We ask at which biaxial strain in the (100) plane the volume per atom of Al2GaIn3Sb6 (Cm) reaches 31.2 Å³, within 0.1 Å³, and answer with PET-OMAD-S+D3(BJ) calculations in UPET. Runs are available at -0.8, 0, +0.8 and +1.6 % and at no other setting.

At 0 %, the first calculation yields 30.5 Å³. With the value too low, the study turns to the side that the physics favours, because stretching a crystal usually gives it more volume. It runs +1.6 % and obtains 31.2 Å³. The result lies within the tolerance, which ends the search after two runs.